Screening films that contain lithium for a given ionisation energy

Using VASP 6.6.1 with LDA, we calculate the ionisation energy of 9 films that contain lithium one at a time, until one reaches 7.111 eV within 0.090 eV. All structures had first been relaxed with PBE, and the calculations were then done on those structures.

For reference, we list the band gap of each candidate. These values come from earlier calculations.

\begin{tabular}{lrrr}
\hline
candidate & crystal structure & film & band gap (eV) \\
\hline
LiInTe2(110) & I-42d & 9.2 Å & 1.6 \\
LiGaSe2(11-20) & R3m & 8.1 Å & 1.2 \\
LiGeBO4(100) & I-4 & 6.8 Å & 3.3 \\
LiLaTiO4(100) & P4/nmm & 9.4 Å & 2.2 \\
Li2Nb2SO5(10-11) & – & 9 Å, S at the surface & 2.4 \\
LiGaAsI(11-20) & R3m & 12.4 Å & 1.0 \\
LiTaO3(0001) & R-3 & 19.3 Å & 4.4 \\
LiNbO3(10-11) & – & 9 Å, O at the surface & 3.6 \\
Li2Nb2SeO5(10-11) & – & 9 Å, Se at the surface & 2.0 \\
\hline
\end{tabular}

The choice is guided by what earlier results show for films that contain lithium. Within this group, a larger band gap mostly comes with a higher ionisation energy.

We start the search with LiInTe2(110) and obtain 5.796 eV. That lies below the target, so we look for a larger band gap. The choice is LiGeBO4(100), whose band gap is 3.3 eV, and the result is 7.470 eV. We are above the target, and a crystal with a smaller band gap comes next: Li2Nb2SO5(10-11), at 2.4 eV. Its result is 7.156 eV. Since this falls within the tolerance, this crystal is the answer, found after three runs.